Which of 11 crystals that contain lithium has a volume per atom of 11.113 Å³, within 0.800 Å³? To answer this, the candidates are calculated one at a time with SevenNet-l3i5 in SevenNet. The candidates and their known values of mean atomic mass are shown below.

```
candidate    structure  mean atomic mass (u)
Li2TiO3           Immm                  18.3
LiInSnO4        Pmc2_1                  43.5
LiW               Pmma                  95.4
LiFeAs          P4/nmm                  45.9
SrLi         CsCl type                  47.3
LiNbSO            Imm2                  37.0
Sr4Li4AlSn3       P3m1                  63.4
KLiTaNbO6           C2                  41.6
LiCu3           I4/mmm                  49.4
LiDy4Cd2Re        R-3m                 133.5
NaLiTi4O6        P-3m1                  26.4
```

The choice is guided by earlier results. For crystals that contain lithium, those with a higher mean atomic mass mostly show a larger volume per atom.

Sr4Li4AlSn3 is the first candidate. Its volume per atom is 28.762 Å³.

The value is too high. So the search moves to a lower mean atomic mass. The next candidate is Li2TiO3 (18.3 u), which gives 8.858 Å³.

A straight line through the last two results puts the target at a mean atomic mass of about 23.4 u. Of the candidates left, NaLiTi4O6 comes nearest, at 26.4 u. It gives 9.916 Å³.

By a linear estimate, the target needs a mean atomic mass of about 35.6 u. Among the remaining crystals, LiNbSO is closest (37.0 u). It gives 16.095 Å³.

The search ended without a match. From the results so far and the search rule, the wanted crystal should have a mean atomic mass between 26.4 u and 37.0 u. None of the untried candidates lies in that range. The closest result was that of NaLiTi4O6, with 9.916 Å³.